The task: find the biaxial strain in the (0001) plane at which Zn2SeS (P3m1) has a strain normal to the plane of 0.5 %, give or take 0.1 %. Calculations with PET-MAD-S 1.6, run in UPET, will answer it. For this question, the allowed settings are -1.5, -0.75, +0.75 and +1.5 %. A run at any other setting is not possible.

Our first try is at +1.5 %, and it gives -0.9 %.

So far the value is too low. Since a crystal that is stretched in a plane usually gets thinner across it, the next setting should lie on the side this points to, so we try -0.75 %. It gives 0.5 %. We are now within the tolerance, which ends the search after two runs.